The maximum zone-centre phonon frequency without LO shift of ZrPbSeO2 (P4/mmm) is to be brought to 469.0 cm⁻¹, with a tolerance of 6.0 cm⁻¹, by varying the pressure. All values are obtained from MACE-MPA-0 calculations in MACE 0.3.16. It is assumed that runs are possible at 0, 2.5, 5, 7.5 and 10 GPa and at no other settings.

At 2.5 GPa, the calculation yields 386.3 cm⁻¹. The value falls short of the target, but one run does not show which way to go. A further run at 7.5 GPa is made, and 443.1 cm⁻¹ is obtained. The linear estimate from the last two runs is about 9.8 GPa. Since 10 GPa is the nearest available setting, it is chosen, and it gives 471.4 cm⁻¹. The target of 469.0 cm⁻¹ is thus met within the tolerance, and the search is complete after three runs.